The question here is which strain along [1-100] under uniaxial stress gives SiC (P3m1) a uniaxial stress of 9.3 GPa, within 0.9 GPa. We calculate the uniaxial stress with PBEsol, using VASP. The calculations are possible at -2, -1, +1 and +2 % and at no other setting.

At -2 %, our first run yields -9.1 GPa. So far the result is too low. We know that more stretching needs more tensile stress. This points to +1 %, which yields 4.4 GPa. A linear estimate from the last two points puts the target at about +2.1 %. The closest setting available is +2 %, and it yields 8.7 GPa. Since the value is within the tolerance, the search ends.